For Te (P3_121), we seek the biaxial strain in the (0001) plane that yields a density of 6.59 g/cm³ to within 0.01 g/cm³, by means of SevenNet-l3i5+D3(BJ) calculations in SevenNet 0.13.0. No settings other than -0.75, 0, +0.75 and +1.5 % were included in the calculations.

Starting at +1.5 %, we obtain 6.51 g/cm³. The present value is too low. Because stretching a crystal usually lowers its density, the appropriate next setting is 0 %, and this yields 6.59 g/cm³. As this matches 6.59 g/cm³ within the tolerance, the procedure is complete after two runs.